The target is a volume per atom of 12.05 Å³ for ZnSnO3 (C2/m), with a tolerance of 0.01 Å³. The setting varied is strain along [001] under uniaxial stress, and each point is calculated with rigid-ion Morse in LAMMPS 22 Jul 2025. Runs are restricted to -3, -1.5, 0, +1.5 and +3 %, with no intermediate settings possible.

The first run, at -1.5 %, gives 12.07 Å³. The search moves to -3 %, because the value is too high and stretching a crystal usually gives it more volume. The result there is 12.00 Å³. Neither -3 % nor -1.5 % gives a result within the tolerance, although the target of 12.05 Å³ lies between them and no setting exists in between. The best is -1.5 %, with 12.07 Å³. A straight line through both results meets the target at roughly -1.9 %.